Adjusting biaxial strain in the (0001) plane in AlN (wurtzite) until the mean nearest-neighbour distance matches the target

Question for this entry: at which biaxial strain in the (0001) plane does the mean nearest-neighbour distance of AlN (wurtzite) come to 1.8958 Å (within 0.0005 Å)? I answer it with MEAM runs in LAMMPS. I can only run the calculations at 0, +1.2, +2.4 and +3.6 %.

The first run, at +2.4 %, gives 1.8991 Å. The current value is too high, and stretching a crystal usually moves its atoms apart. That points me to +1.2 %, which came out at 1.8957 Å. That matches 1.8958 Å within tolerance. Done. Interpolated between the runs, the setting for exactly 1.8958 Å is about +1.24 %.